To find the pressure that gives Li5BrCl4 (I4/mmm) a band gap of 6.029 eV (within 0.007 eV), I ran a series of PBEsol calculations in the unnamed code. Of all the settings one might want, only 0, 4, 8, 12 and 16 GPa can actually be computed.

Starting at 0 GPa, the calculation gives 5.692 eV.
At an end of the range, the first value was too low. There is nothing further out to try, so the search steps inward to 8 GPa, where the value is 6.045 eV.
With the target between the values at 0 GPa and 8 GPa, the next setting is 4 GPa. The result is 6.028 eV.
That is within tolerance of the target, so the search stops here.
Interpolated between the calculated points, the setting for exactly 6.029 eV is roughly 4.24 GPa.

To keep track, this table collects each run mentioned above in chronological order.

| pressure (GPa) | band gap (eV) |
|---|---|
| 0 | 5.692 |
| 8 | 6.045 |
| 4 | 6.028 |